Searching films that contain nitrogen for a given electron affinity

Which of 13 films that contain nitrogen has an electron affinity of 2.30 eV, within 0.20 eV? Candidates are calculated one at a time, using r2SCAN in GPAW. Known values of the band gap, from earlier calculations, are as follows:

\begin{tabular}{lrrr}
\hline
candidate & crystal structure & film & band gap (eV) \\
\hline
Al3AsPN(11-20) & P3m1 & 3.7 Å & 2.09 \\
NbN(110) & I4\_1md & 5.1 Å & 0.26 \\
AlB3P2N2(010) & Cm & 4.6 Å & 0.70 \\
KSeCN(010) & Pbcm & 16.7 Å & 4.19 \\
CuPN2(110) & I-42d & 9.3 Å & 1.72 \\
Ge2SnN4(010) & P2\_1/m & 8.0 Å & 0.50 \\
Si2GeN4(010) & P2\_1/m & 7.4 Å & 1.33 \\
Sr4CoCuN4(100) & C2/m & 18.6 Å & 0.15 \\
Sn3N4(0001) & P6\_3/m & 6.9 Å & 0.62 \\
BaCSNCl(010) & P2\_1/m & 7.0 Å & 4.29 \\
Al2AsN(010) & Cm & 5.4 Å & 1.47 \\
MgSiN2(11-20) & R-3m & 8.5 Å & 2.97 \\
BN(110) & zinc blende & 3.8 Å & 1.08 \\
\hline
\end{tabular}

Earlier results cover films that contain nitrogen. In these, the electron affinity is mostly smaller where the band gap is larger. The search uses this as a guide.

The opening candidate, Sn3N4(0001), yields 5.45 eV. Too high. MgSiN2(11-20), with a larger band gap of 2.97 eV, comes next. It yields 1.83 eV. Too low. Al3AsPN(11-20), with a smaller band gap of 2.09 eV, comes next. It yields 3.66 eV. The search ends without a match. Based on the results so far and the rule that guided the search, the wanted crystal should have a band gap between 2.09 eV and 2.97 eV. No untried candidate falls in that range. The closest result was that of MgSiN2(11-20), at 1.83 eV.